The mean nearest-neighbour distance of ZnP2 (Pna2_1) as a function of thickness of a film with (100) faces, with a search for a target value

Using PBEsol in GPAW 26.7.0, I searched for the thickness of a film with (100) faces that gives ZnP2 (Pna2_1) a mean nearest-neighbour distance of 2.2249 Å, within 0.0005 Å. The available settings are 4.6, 9.2, 13.8 and 18.4 Å, and I have no runs between them.

I start at 4.6 Å, which gives 2.2172 Å.

The first run uses the setting at one end of the range and gives a value that is too low. Only settings on one side remain, so 13.8 Å comes next. It gives 2.2270 Å.

I next take 9.2 Å, between 4.6 Å and 13.8 Å, since the target lies between their results. This gives 2.2247 Å.

That is close enough to the target of 2.2249 Å, and the search ends here.